Which of 11 films that contain zinc has an electron affinity of 2.4 eV, within 0.1 eV? We answer this by calculating candidates one by one with PBE0@PBE in GPAW. All structures were first relaxed with PBEsol and then used as they were. For each candidate the band gap is already known from earlier calculations. These values are collected below.

```
candidate         crystal structure                   film  band gap (eV)
Zn2PI(11-20)                   P3m1                  4.0 Å            4.4
BaZnF4(110)                  Cmc2_1                  4.0 Å            8.1
ZnTe(110)               zinc blende                  4.3 Å            4.0
K4ZnAs2(11-20)                 R-3m                 14.2 Å            1.6
Zn3TeSeS(11-20)                P3m1                  8.1 Å            3.5
Zn2Cd2TeSe3(010)                 Cm                  8.4 Å            3.1
Zn4TeS3(11-20)                 P3m1                  9.8 Å            3.3
Zn3Hg2S5(11-20)                   –  8 Å, S at the surface            3.1
ZnGeP2(110)                   I-42d                  3.8 Å            2.7
ZnCdTe2(11-20)                  R3m                  8.9 Å            3.1
KLiZnS2(100)                  I-4m2                  7.8 Å            4.5
```

For films that contain zinc, a larger band gap mostly goes with a smaller electron affinity, as earlier results show. We use this to choose among the candidates. The first candidate is ZnCdTe2(11-20), and its electron affinity comes out as 3.0 eV. The value lies above the target, so the next candidate should have a larger band gap. We choose Zn2PI(11-20) (4.4 eV) and obtain 2.4 eV. With 2.4 eV, Zn2PI(11-20) reaches the target of 2.4 eV, and we stop after two runs.